Our task is to find the biaxial strain in the (001) plane at which MgSiO3 (Pbcn) has a volume per atom of 11.230 Å³, within 0.040 Å³. Calculations with rigid-ion Morse, run in LAMMPS 22 Jul 2025, will answer it. Only the settings -2.4, -1.2, 0, +1.2 and +2.4 % are open to calculation, and no values in between can be tried.

Starting at -2.4 %, we find 10.621 Å³. So far the value is too low. Physics gives a clear hint here: stretching a crystal usually gives it more volume. Following that hint, we move to -1.2 % and obtain 10.819 Å³. A straight line through the last two runs reaches the target at about +1.3 %. The nearest setting available is +1.2 %, which gives 11.243 Å³. This result lies within the tolerance, which completes the search.